At what biaxial strain in the (0001) plane does the minimum optical phonon frequency of MnSe (NiAs type) come to 72.4 cm⁻¹, within 0.9 cm⁻¹? Calculations with PBE in GPAW provide the answer. I could run the calculations only at the following settings: 0, +1, +2 and +3 %.

A first run at 0 % resulted in 83.5 cm⁻¹. Since the first result, taken at the outermost setting, was too high, only one direction was left to explore. The next run used +1 % and returned 78.0 cm⁻¹. A linear estimate from the last two results puts the target near +2.0 %. I used the closest available setting, +2 %, which gave 71.9 cm⁻¹. This falls within the tolerance, and the search was complete.